Here the goal is a lattice parameter a of 5.42 Å for BaSrRu2O6 (Imm2), within 0.01 Å, and the setting to vary is pressure. All runs use PBEsol in SIESTA. Settings other than 0, 5, 10 and 20 GPa could not be run, so only those values are covered.

At 0 GPa, the first calculation comes out at 5.58 Å. So far the result is too high, and pressure usually shortens the lattice parameters. That points to 10 GPa, and running it gave 5.49 Å.

Drawing a straight line through the last two points puts the target near 17.8 GPa. At 20 GPa, the closest setting available, the result is 5.41 Å. Close enough: the result is within tolerance, and three runs were needed in total.